Tuning the ionisation energy of C (diamond) by thickness of a hydrogen-capped film with (110) faces

The question is which thickness of a hydrogen-capped film with (110) faces brings the ionisation energy of C (diamond) to 3.51 eV, within 0.03 eV. Each run uses PBE in VASP. Runs can be made at 5.1, 8.8, 12.6 and 16.4 Å and at no other settings.

The search starts at 12.6 Å and gets 3.03 eV. This is below the target. To find the direction, a second run follows at 8.8 Å, giving 3.13 eV. The step helped but fell short. A run further on, at 5.1 Å, yields 3.50 eV. The result lies within tolerance, and the search is complete after three runs.